At which biaxial strain in the (0001) plane does the volume per atom of Se (P3_121) reach 25.1 Å³, within 0.1 Å³? Calculations with PBE+D3(BJ) in GPAW answer this. Only the values -2.4, -1.2, 0, +1.2 and +2.4 % can be sampled in the calculations.

The search begins at 0 %, which gives 24.2 Å³. The value is too low at this point. We moved to +1.2 %, since stretching a crystal usually gives it more volume. The new value is 24.6 Å³. A straight line through the last two runs reaches the target at about +2.7 %. The nearest available setting is +2.4 %, which gives 25.1 Å³. The value is within the tolerance. No further runs are needed. The search took three runs.